We sought, among 10 crystals that contain aluminium, a crystal with a formation energy of -0.52 eV/atom to within 0.05 eV/atom. Candidates were calculated one after another with r2SCAN using VASP.

The mean nearest-neighbour distance of each candidate, known from earlier calculations, is listed in the following table.

```
candidate    structure  mean nearest-neighbour distance (Å)
TiAl4Co6Mo      I4/mmm                               2.4599
Al5As4P             Cm                               2.4237
AlGaIn2Sb4        Amm2                               2.7186
LuY3Al2O9         P31m                               2.0128
Sc2Al3InN6       P-3m1                               2.1230
AlMo4C3       P6_3/mmc                               2.2114
SrAlP           P4/nmm                               2.5112
AlIn3Ag4Te8         C2                               2.7483
Al2Ni5Pt        I4/mmm                               2.5339
Al5InP6           C222                               2.3835
```

The choice of candidates was guided by earlier results for crystals that contain aluminium, in which a larger mean nearest-neighbour distance mostly goes with a higher formation energy.

1. The first candidate, LuY3Al2O9, gives a formation energy of -3.58 eV/atom.
2. Since the result is too low, AlGaIn2Sb4, whose mean nearest-neighbour distance is larger at 2.7186 Å, was calculated next, giving -0.22 eV/atom.
3. The value lies above the target. The next candidate, Al2Ni5Pt, has a smaller mean nearest-neighbour distance of 2.5339 Å and gives -0.50 eV/atom.

With the tolerance met, this crystal is identified as the one sought.